The aim is to find, among 11 crystals that contain mercury, one with a minimum direct gap of 0.6 eV to within 0.1 eV. Candidates are calculated one after another using rev-vdW-DF2 in VASP.

Each candidate's volume per atom, from earlier calculations, appears in the table below.

```json
[
  {"candidate": "HgPbSe2 (Cm)", "volume per atom (Å³)": 28.9},
  {"candidate": "HgPb3Te4 (R3m)", "volume per atom (Å³)": 43.1},
  {"candidate": "Li2MgHgF6 (P4/mmm)", "volume per atom (Å³)": 15.7},
  {"candidate": "HgPbSeS (P3m1)", "volume per atom (Å³)": 32.8},
  {"candidate": "Hg2WO4 (C2/c)", "volume per atom (Å³)": 16.5},
  {"candidate": "HgSe (P3_221)", "volume per atom (Å³)": 26.5},
  {"candidate": "HgCl2 (R-3m)", "volume per atom (Å³)": 25.9},
  {"candidate": "Hg3SO6 (P3_121)", "volume per atom (Å³)": 14.9},
  {"candidate": "Hg2SO4 (P2/c)", "volume per atom (Å³)": 17.0},
  {"candidate": "HgSnSe2 (R3m)", "volume per atom (Å³)": 30.7},
  {"candidate": "Hg4TeSO8 (P2)", "volume per atom (Å³)": 18.3}
]
```

For crystals that contain mercury, earlier results indicate that the minimum direct gap is mostly smaller where the volume per atom is larger. This trend guides the choice.

Calculation begins with Li2MgHgF6, which gives 3.7 eV.

The value is above the target. Moving to a larger volume per atom, the search turns to HgPb3Te4 (43.1 Å³), which gives 0.6 eV.

Since its value falls within the tolerance, this crystal is the one sought.